Task: among 12 crystals of space group Pm-3, find one with a Debye temperature of 471.29 K to within 7.00 K. Candidates are calculated one after another with PET-OMat-S in UPET. The mean atomic mass of each candidate is already known:

```
candidate	mean atomic mass (u)
CoRhMo6	92
Mo6SiGe	85
Ti6AlNi	47
Cr6GaPb	74
Nb6SiPb	99
Mn6FeCu	56
V6GaPb	73
Ta6AlNi	146
CoAgMo6	93
Mn6FeNi	56
Nb6AlIr	97
Nb6CoRh	90
```

Earlier work on crystals of space group Pm-3 suggests a rule of thumb: where the mean atomic mass is higher, the Debye temperature is mostly lower. We follow it here.

Run 1 is Nb6AlIr, and the Debye temperature comes out as 373.18 K.

Below target. Next is V6GaPb, with a lower mean atomic mass (73 u). Result: 207.63 K.

That went the wrong way for V6GaPb. Mean atomic mass clearly isn't the whole story, but the search goes on. Since we fell short, we look for a lower mean atomic mass. Mn6FeCu, at 56 u, gives 475.39 K.

That matches 471.29 K within the tolerance, so this is our crystal.